This section asks which biaxial strain in its plane gives ZrSeS (single layer) a mean nearest-neighbour distance of 2.6359 Å, within 0.0020 Å, and answers it with r2SCAN calculations in GPAW 26.7.0. Calculations can be done at -1.5, 0, +1.5 and +3 % and at no other setting.

At +1.5 %, the first run gives 2.6224 Å. It is known that stretching a crystal usually moves its atoms apart. With the current value too low, the search continues at +3 %, which yields 2.6352 Å. The result lies close enough to 2.6359 Å, so the search stops after two runs.